## Finding a target longitudinal speed of sound among crystals of space group Pm

Target: longitudinal speed of sound equal to 5.8 km/s within 0.2 km/s, among 13 crystals of space group Pm. Method PET-OMAD-S, code UPET 0.3.1, one candidate per run. Mean atomic mass is available for all candidates beforehand:

| candidate | mean atomic mass (u) |
|---|---|
| Cu2AgAuPd2Sn2 | 110.3 |
| MgZnCd8Se10 | 88.9 |
| TaNbP2 | 84.0 |
| WMoSn2O10 | 48.4 |
| Zr2HfTiSi3Ge | 70.7 |
| HfSi7C8 | 29.4 |
| Zn3PbTeSe2S | 90.1 |
| Hg6Sn2TeSe7 | 132.6 |
| AlGaIn3Sb5 | 105.0 |
| TaNbAs2 | 105.9 |
| AlGaAsP | 50.7 |
| Ga4SbAsP2 | 67.2 |
| TaNbN2 | 75.5 |

The choice is guided by earlier results for crystals of space group Pm, where a higher mean atomic mass mostly came with a lower longitudinal speed of sound.

The calculated longitudinal speed of sound of Ga4SbAsP2, the first candidate, is 4.8 km/s.

Too low. Moving to a lower mean atomic mass, I ran AlGaAsP (mean atomic mass 50.7 u) and got 5.7 km/s.

This crystal meets the target within the tolerance. Total: two runs.